# Screening of oxygen vacancies for a chosen value of the defect formation energy

I ask which of 9 oxygen vacancies has a defect formation energy of 4.88 eV, within 0.10 eV, and calculate the defect formation energy one candidate at a time with r2SCAN in VASP. For each candidate, earlier calculations provide the outward shift of the neighbours, which I list below.

| candidate | crystal structure | defect | mean outward shift of neighbours (Å) |
|---|---|---|---|
| HfTiO4 | P2_1/m | O vacancy (next to 2 Hf and 1 Ti), cell of 23 atoms | −0.045 |
| HfTi2VO8 | Pm | O vacancy (site 6 of 8), cell of 23 atoms | −0.007 |
| K2TaNbO6 | Amm2 | O vacancy (site 3 of 5), cell of 29 atoms | 0.082 |
| GeO2 | I-42d | O vacancy, cell of 23 atoms | −0.271 |
| SiGe2SnO8 | P2 | O vacancy (next to 2 Ge and 1 Sn), cell of 23 atoms | −0.052 |
| Zr3TiO8 | I-42m | O vacancy (3-fold site), cell of 23 atoms | −0.022 |
| CsP2H5O8 | P-1 | O vacancy (site 7 of 8), cell of 31 atoms | −1.023 |
| K2CaC2O6 | R-3m | O vacancy, cell of 32 atoms | −0.296 |
| Mg2Zr3O8 | P6_3mc | O vacancy (next to 1 Mg and 3 Zr), cell of 25 atoms | −0.022 |

Among oxygen vacancies, a larger outward shift of the neighbours has mostly gone with a higher defect formation energy in earlier results, and I rely on this to choose among the candidates. I begin with the O vacancy in GeO2 and find a defect formation energy of 0.52 eV. Since the value is too low, the next candidate should have a larger outward shift of the neighbours. I take the O vacancy in K2TaNbO6 (0.082 Å), which yields 6.20 eV. The last two results, joined by a straight line, place the target at an outward shift of the neighbours of roughly 0.000 Å. I take the O vacancy in HfTi2VO8, whose outward shift of the neighbours of −0.007 Å is closest, and obtain 6.10 eV. The value lies above the target, so I select the O vacancy in SiGe2SnO8, with a smaller outward shift of the neighbours of −0.052 Å. I find 4.82 eV. This crystal is the one sought, as its value is close enough to 4.88 eV to meet the tolerance.